The question here is at which thickness of a film with (001) faces the ionisation energy of Cs2Se (Pnma) reaches 2.90 eV, within 0.03 eV, and calculations with LDA in CP2K are used to answer it. The crystal structures used here had been relaxed beforehand with r2SCAN. Only the settings 5.3, 10.7, 16 and 21.4 Å are open to calculation, which means that the value in question has to be located within this fixed set.

A first calculation at 5.3 Å yields 2.42 eV.

The search began at an end of the available settings, where the result proved too low. With every remaining option on the opposite side, the natural next step was 10.7 Å, and it produced 2.89 eV. The result falls within the tolerance of the target, and the search is complete after two runs.